## Tuning the mean nearest-neighbour distance of AlGaFe3 (R-3m) by thickness of a film with (10-11) faces

Using UPET 0.3.1 with PET-OMat-S, runs at several values of the thickness of a film with (10-11) faces are made until the mean nearest-neighbour distance of AlGaFe3 (R-3m) is within 0.003 Å of 2.424 Å. Runs are available only at the following settings: 4.2, 8.3, 12.5 and 16.7 Å.

The first calculation is done at 12.5 Å and comes out at 2.464 Å. The value is above the target, and a single run cannot tell the direction. A second run at 8.3 Å gives 2.443 Å. That moved in the right direction, though not far enough. The next run, at 4.2 Å, gives 2.423 Å. That falls within the tolerance, which completes the search in three runs.